Among 8 crystals that contain selenium, which one has a band gap close to 3.2 eV? We accept anything within 0.1 eV. Each run is an r2SCAN+D4 calculation in the unnamed plane-wave code. Before these calculations, the crystal structures had been relaxed. The method for that was r2SCAN. Before any run, we have the mean atomic mass of each candidate. It is listed below.

| candidate | structure | mean atomic mass (u) |
|---|---|---|
| Mg5HgSe2S4 | Cm | 50.7 |
| Li2AlInSeS3 | P1 | 41.4 |
| BeCd2Se3 | Cc | 78.5 |
| Mg4ZnHgSe2S4 | Cm | 54.1 |
| MgCd2Se3 | Cc | 81.0 |
| Li2Al2SeS3 | C2 | 30.4 |
| CaMg3Se4 | Cm | 53.6 |
| AlGaCdSe4 | I-4 | 75.0 |

Among crystals that contain selenium, earlier results link the two properties. A higher mean atomic mass mostly comes with a smaller band gap. That guides the next choice.

We calculate AlGaCdSe4 first and get 2.4 eV. Too low. We move to Mg4ZnHgSe2S4, whose mean atomic mass is lower at 54.1 u. That gives 2.0 eV. The rule of thumb fails for Mg4ZnHgSe2S4. Its result is further from the target. The mean atomic mass is only part of the picture. We fell short. So we pick Li2Al2SeS3, which has a lower mean atomic mass of 30.4 u. The result is 3.8 eV. Use the last two results for a linear estimate. It gives a mean atomic mass near 38.3 u. The best match left is Li2AlInSeS3, at 41.4 u, which gives 3.2 eV. That result falls inside the tolerance. The search ends here with this crystal, after four runs.